We look for a crystal among 12 crystals of space group Fmm2 with a mean nearest-neighbour distance of 2.7548 Å. A deviation of up to 0.0100 Å is accepted. Each candidate is calculated separately with LAMMPS at the EAM level.

We list the mean atomic mass of each candidate, which is already known.

| candidate | mean atomic mass (u) |
|---|---|
| Ni3Au2Pd2Pt | 122 |
| Fe4Co6NiPt | 69 |
| Ag3W4 | 151 |
| Al3Cu2Pt | 67 |
| Ta3Co2Mo | 126 |
| CoNi12PdPt2 | 79 |
| Ru | 101 |
| NiAu2Pd2Pt3 | 156 |
| Fe2Co3Ni2Pt | 75 |
| Ta2W2Mo | 165 |
| Fe2CoNi2Pt3 | 109 |
| TaW3Mo | 166 |

For crystals of space group Fmm2, earlier results link mean atomic mass and mean nearest-neighbour distance. A higher mean atomic mass usually means a larger mean nearest-neighbour distance. The choice follows that link.

The first candidate is Fe2CoNi2Pt3. Its mean nearest-neighbour distance comes out as 2.5217 Å.

Below target. The next choice is Ta2W2Mo, with a higher mean atomic mass of 165 u. Its result is 2.7501 Å.

The result is close enough to the target. So this crystal is the one we wanted.